Our search covers 11 crystals of space group R3. The target is a band gap of 4.1 eV with a tolerance of 0.1 eV. Each step is one calculation with r2SCAN in GPAW 26.7.0. Before these calculations, each structure had been relaxed with PBE. Each candidate comes with a known mean atomic mass, as listed here.

| candidate | mean atomic mass (u) |
|---|---|
| AlIn3O6 | 47 |
| NaTeH6O6F | 18 |
| GaIn2BiO6 | 60 |
| NaLiNbPS6 | 35 |
| Pd4Te3S5 | 81 |
| Al3BiO6 | 39 |
| AlCuSn2O6 | 42 |
| Na2TaNbO6 | 42 |
| NaLiTaNbO6 | 40 |
| GaInBi2O6 | 70 |
| Ga4Ni3Pt | 81 |

Among crystals of space group R3, a higher mean atomic mass has mostly gone with a smaller band gap in earlier results. This helps us decide which candidate to try.

1. The search opens with Ga4Ni3Pt, whose band gap turns out to be 0.0 eV.
2. That is too low, so next we pick a crystal with a lower mean atomic mass: NaTeH6O6F, at 18 u. It gives 4.1 eV.

We are now within the tolerance, so this is the crystal the search was meant to find.